This workflow searches 8 crystals that contain molybdenum for a volume per atom of 15.52 Å³, accepting results within 0.10 Å³. Each candidate is calculated in turn with PBE in CP2K 2026.2. For all candidates, the mean atomic mass is available in advance:

| candidate | structure | mean atomic mass (u) |
|---|---|---|
| WMo2 | CdI2 type | 125 |
| NbW2Mo2 | Fmm2 | 130 |
| Ti2WMoSi8 | C222 | 50 |
| WMoO6 | P2_1 | 47 |
| WMo2N3 | P-3m1 | 70 |
| TiMo3 | P4/mmm | 84 |
| WMo | Ama2 | 140 |
| CsYWMoO8 | P3m1 | 52 |

Among crystals that contain molybdenum, a higher mean atomic mass has mostly gone with a larger volume per atom in earlier results. The search uses this to decide which candidate to try. The first candidate is WMo2N3, with a calculated volume per atom of 10.08 Å³. Since the value is too low, NbW2Mo2 is tried next because of its higher mean atomic mass of 130 u. Its result is 16.35 Å³. From the last two results, a linear estimate places the target at about 122 u in mean atomic mass. Among those left, WMo2 is nearest, with 125 u, and returns 15.84 Å³. Too high. The next choice is TiMo3, whose mean atomic mass of 84 u is lower, and it yields 15.71 Å³. The search ends here without a match. On the basis of the results so far and the rule guiding the search, the wanted crystal should have a mean atomic mass between 70 u and 84 u, but none of the candidates not yet calculated falls in that range. The closest result was that of TiMo3, at 15.71 Å³.